Calculations with PBEsol, run in VASP, can tell us at which pressure the lattice parameter c of LaCuO2 (R-3m) comes to 16.55 Å, within a tolerance of 0.02 Å. Only the following settings can be computed: 0, 4, 8 and 16 GPa.

A first calculation at 0 GPa yields 16.81 Å.

With the current result too high, physics offers a clear hint: pressure usually shortens the lattice parameters. Following that hint, the search moves to 4 GPa, which gives 16.67 Å.

A straight line through the last two runs reaches the target at about 7.4 GPa. The nearest available setting is 8 GPa, which gives 16.56 Å.

With this, the target of 16.55 Å is met within the tolerance, and no further runs are needed.